At which biaxial strain in the (0001) plane does the mean nearest-neighbour distance of Ga4InSb4As (R3m) reach 2.607 Å, within 0.003 Å? We answer this with PBEsol calculations in VASP. Only -2, -1, 0, +1 and +2 % are available as settings for the runs.

Our first run uses +1 % and returns 2.637 Å.

So far the result is too high. We know that stretching a crystal usually moves its atoms apart, so the next run uses 0 % and gives 2.629 Å.

The linear estimate from the last two runs points to about -2.7 %, so we run the nearest setting, -2 %, and get 2.602 Å.

The target lies between the results at -2 % and 0 %, so we try -1 %, which lies between them. It gives 2.616 Å.

Our runs at -2 % and -1 % enclose 2.607 Å, but both miss it by more than the tolerance, and no setting lies between them. We therefore report -2 % as the closest, with 2.602 Å. A linear estimate places 2.607 Å at about -1.6 %.

Here are all of these runs in one table, in the order we ran them.

```
strain (%)  mean nearest-neighbour distance (Å)
1                                         2.637
0                                         2.629
-2                                        2.602
-1                                        2.616
```